# A target band gap among crystals of space group P3m1 that contain iodine

The goal is to find, among 10 crystals of space group P3m1 that contain iodine, a crystal whose band gap is 1.148 eV to within 0.040 eV. The band gap was computed with r2SCAN+rVV10 in VASP 6.6.1, candidate by candidate.

Earlier calculations give the following formation energy for the candidates:

```
candidate,formation energy (eV/atom)
Ag2PbAsI,-0.1980
PTeI,-0.0601
Ag2PbSbI,-0.1598
Ag2PbPI,-0.1881
Ag2PbBiI,-0.0699
SnPI,-0.1661
BiTeI,-0.5433
HfPI,-1.0348
AsTeI,-0.2529
SbTeI,-0.3939
```

What helps here is that, in earlier results for crystals of space group P3m1 that contain iodine, a higher formation energy has mostly come with a smaller band gap. So the formation energy can guide which one to check.

The first candidate is Ag2PbPI, and its band gap comes out at 0.919 eV. The value falls short, so the search moves to a lower formation energy. AsTeI, with -0.2529 eV/atom, comes out at 1.161 eV. It's within the tolerance, so this is the one. Total: two runs.